A search by electron affinity among films with (110) faces that contain sulfur

Which of 9 films with (110) faces that contain sulfur has an electron affinity of 4.68 eV, within 0.06 eV? We calculate the electron affinity with PBEsol in VASP 6.6.1, one candidate at a time.

We know the band gap of each candidate from earlier calculations, and the table shows these values.

```
candidate          crystal structure                    film  band gap (eV)
Zr3Sn3Te2S10(110)                  –  8 Å, Te at the surface            0.3
GePbSeS(110)                  Pmn2_1                   7.6 Å            0.6
ZnS(110)                 zinc blende                   5.7 Å            2.3
AlAgS2(110)                    I-42d                   6.0 Å            1.8
Pb2TeS(110)                   P4/mmm                  12.6 Å            0.5
Sn2SeS3(110)                    Imm2                  10.5 Å            0.6
Hg2SeS(110)                   Pmc2_1                   7.4 Å            0.6
GeS2(110)                      I-42d                  13.8 Å            2.0
KInS2(110)                     I-42d                   7.6 Å            2.1
```

The choice follows a trend from earlier results for films with (110) faces that contain sulfur: those with a larger band gap mostly have a smaller electron affinity.

A first calculation for Hg2SeS(110) yields 4.80 eV.

Since the value is too high, we choose GeS2(110), with a larger band gap of 2.0 eV. The calculation gives 4.65 eV.

So the search ends here, with the crystal it looks for.